Target: a maximum zone-centre phonon frequency without LO shift of 808.2 cm⁻¹ for NbB2 (P6/mmm), within 0.6 cm⁻¹. Setting: strain along [0001] under uniaxial stress. Method: r2SCAN in the unnamed code. Calculations are available only at -2, 0, +1 and +2 %.

At -2 %, the result is 780.5 cm⁻¹. The search began at an end of the available settings. That result falls short of the target. The next candidate is +1 %, on the only side left. It yields 808.1 cm⁻¹. It matches the target of 808.2 cm⁻¹ within the tolerance. No further runs are needed.